This section searches 8 sheets that contain sulfur for one whose interlayer binding energy is 0.1537 J/m², within 0.0040 J/m². Each candidate is calculated separately with LDA in CP2K.

Values of layer spacing from earlier calculations are available for all candidates and are given below.

```
candidate                         form  layer spacing (Å)
Ga2SeS            parallel, Se over Ga               7.75
GeSb2S4             parallel, S over S              13.09
MoS2                parallel, S over S               6.61
ScGaS3     parallel, S over a deeper S               8.90
In2SeS             parallel, S over Se               8.89
GaSbSe2S        turned 180°, Se over S               9.74
SnS2            turned 180°, S over Sn               5.65
ZrS2       parallel, S over a deeper S               5.63
```

Earlier results for sheets that contain sulfur show that a larger layer spacing mostly goes with a lower interlayer binding energy. This tendency guided the choice of candidates.

1. In2SeS is calculated first and gives 0.0765 J/m².
2. To raise the result, a candidate with a smaller layer spacing is selected: MoS2 (6.61 Å), giving 0.1767 J/m².
3. A straight line through the last two results puts the target at a layer spacing of about 7.13 Å. Of the remaining candidates, Ga2SeS comes nearest, with 7.75 Å, and gives 0.1544 J/m².

As the result lies within the tolerance, the search ended with this crystal.